**Searching elemental crystals for a target maximum atomic spin moment**

The question here is which of 8 elemental crystals has a maximum atomic spin moment of 1.78 μB, within 0.05 μB. We calculate the maximum atomic spin moment one candidate at a time, with AM05 in Quantum ESPRESSO.

From earlier calculations, the density of states near the Fermi level of every candidate is already known:

| candidate | DOS within 0.2 eV of the Fermi level (states/eV per atom) |
|---|---|
| Ni (I4/mmm) | 1.450 |
| Co (bcc) | 1.484 |
| Fe (bcc) | 0.931 |
| Co (hcp) | 0.824 |
| Ir (bcc) | 1.931 |
| Co (I4/mmm) | 1.347 |
| Co (fcc) | 1.116 |
| Ni (bcc) | 1.745 |

Among elemental crystals, a higher density of states near the Fermi level has mostly gone with a smaller maximum atomic spin moment in earlier results, and the search uses this to choose candidates.

To begin, we calculate Fe and obtain 2.18 μB.

We need to come down, so we try Co (I4/mmm), whose density of states near the Fermi level of 1.347 states/eV per atom is higher. The calculation gives 1.79 μB.

This is the crystal we were looking for, and the search ends here.